## A search through crystals of space group Cmmm for a given density

This search aims to find which of 12 crystals of space group Cmmm reaches a density of 4.9 g/cm³, to within 0.2 g/cm³. The calculations use WC in SIESTA, one crystal after another.

What is known beforehand is the mean atomic mass of each crystal, listed in the table below.

| candidate | mean atomic mass (u) |
|---|---|
| ZrTiO4 | 33.85 |
| HfGeO4 | 52.52 |
| Ga3Ni5 | 62.83 |
| GeSnO4 | 42.56 |
| ZrTiS4 | 44.56 |
| Ti2VWO8 | 38.21 |
| Mg2ZnSnO4 | 37.09 |
| La3Sc2TiO9 | 46.57 |
| Al3Ga | 37.67 |
| ZrTiSe4 | 75.83 |
| ZrHfO4 | 55.62 |
| CoNi3Si8 | 38.31 |

In earlier calculations on crystals of space group Cmmm, a higher mean atomic mass has mostly been accompanied by a higher density, which gives the search a sensible direction.

The search starts with Ga3Ni5, which gives 9.0 g/cm³.

Being too high, the result points towards a lower mean atomic mass, so ZrTiO4 is tried next. Its mean atomic mass is 33.85 u, and it yields 4.9 g/cm³.

This result is close enough to the target of 4.9 g/cm³, which makes this crystal the one sought.